At what biaxial strain in the (0001) plane is the volume per atom of Ge3C (P3m1) 18.21 Å³, to within 0.05 Å³? We find out with PBE calculations in GPAW. Runs are possible only at -1.6, -0.8, 0, +0.8 and +1.6 %.

At 0 %, the first result is 17.75 Å³.

With the value too low, the search turns to +1.6 %, because stretching a crystal usually gives it more volume. The run gives 18.24 Å³. This lies within the tolerance, so the search ends after two runs.